Among 10 crystals of space group P3m1 that contain sulfur, one with a Young's modulus of 60 GPa is sought, within 1 GPa. The Young's modulus comes from PET-OMat-S+D3(BJ) runs in UPET 0.3.1, one candidate after the other. The table lists the formation energy of each candidate, taken from earlier calculations.

```
candidate   formation energy (eV/atom)
Ga4Te3S                          −0.36
Zr3SnSe7S                        −1.14
Zr4Se3S5                         −1.55
Zn3TeS2                          −0.64
Zr3HfSe7S                        −1.39
MgZn2Cd3S6                       −0.86
ZrHfS4                           −1.68
Al4TeSeS2                        −0.64
In2TeS                           −0.40
Si4Se7S                          −0.39
```

The choice is guided by earlier results for crystals of space group P3m1 that contain sulfur: where the formation energy is higher, the Young's modulus is mostly lower.

The first candidate is In2TeS, with a Young's modulus of 35 GPa.

Below the target. Zr3HfSe7S has a lower formation energy, −1.39 eV/atom, and gives 69 GPa.

Linear estimate: a formation energy of about −1.13 eV/atom. Nearest remaining candidate: Zr3SnSe7S, at −1.14 eV/atom. Result: 60 GPa.

A match. Search finished after three runs.